The aim is to find, among 13 crystals of space group Pmc2_1 that contain germanium, one with a Young's modulus of 294.96 GPa to within 6.00 GPa. Each candidate is calculated in turn with PET-OMAD-S in UPET. Earlier calculations already provide the mean nearest-neighbour distance for every candidate, listed here.

```
candidate,mean nearest-neighbour distance (Å)
WSiGe,2.5242
Pt2SiGe,2.4385
MoSiGe,2.5206
PdPtGe2,2.4833
Pt4Si3Ge,2.4319
ScVSiGe,2.5058
IrRuGe2,2.4685
PdPtSiGe,2.4560
PdIrGe2,2.4677
Zr2WMoSi4Ge4,2.7185
PdRuGe2,2.4630
Pd2SiGe,2.4569
SiGeSn2N4,1.9029
```

In earlier results for crystals of space group Pmc2_1 that contain germanium, the mean nearest-neighbour distance and the Young's modulus mostly rose together, with a larger mean nearest-neighbour distance matching a higher Young's modulus. This informs which candidate comes next.

Starting with SiGeSn2N4, we obtain 196.83 GPa.

Since the value is below the target, we turn to Pt4Si3Ge, with a larger mean nearest-neighbour distance of 2.4319 Å. It returns 163.05 GPa.

With Pt4Si3Ge, the result moved away from the target despite its mean nearest-neighbour distance. The mean nearest-neighbour distance is therefore not all that counts, and we continue. To raise the value, the next candidate has a larger mean nearest-neighbour distance. This is WSiGe at 2.5242 Å, giving 317.87 GPa.

From the last two results, a linear estimate points to a mean nearest-neighbour distance of roughly 2.5105 Å. Among those left, ScVSiGe is closest with 2.5058 Å. It returns 186.21 GPa.

This is too low, so the next candidate has a larger mean nearest-neighbour distance: MoSiGe, with 2.5206 Å. It gives 296.19 GPa.

With this, the crystal that was looked for is found.